This search targets a band gap of 4.16 eV (within 0.09 eV) among 11 crystals of space group Pm. I calculate candidates one by one with GLLB-SC in GPAW. All structures were relaxed with r2SCAN prior to the calculations reported here.

Each candidate's mean atomic mass is known in advance, as listed in the following table.

```
candidate    mean atomic mass (u)
Zn7HgTe8                   104.94
ZnCd3Se4                    89.81
ZnCd3Te4                   114.13
ZnCd3S4                     66.36
Zn3PbTe2Se2                102.06
Zn3Cd3Te4S2                 92.32
MgZn3O4                     35.56
Zn3HgTe2Se2                101.23
Ba2GeTeSe2S                 94.98
SiGe5N8                     35.95
Zn4TeSeS2                   66.53
```

Since earlier results for crystals of space group Pm mostly pair a higher mean atomic mass with a smaller band gap, I use the mean atomic mass to pick which candidate to try.

Zn3PbTe2Se2 is calculated first and gives 1.09 eV. The result falls short of the target. I therefore choose SiGe5N8, whose mean atomic mass is lower at 35.95 u, and obtain 4.20 eV. This crystal matches the target of 4.16 eV within the tolerance, so it is the one I was looking for. The search took two runs.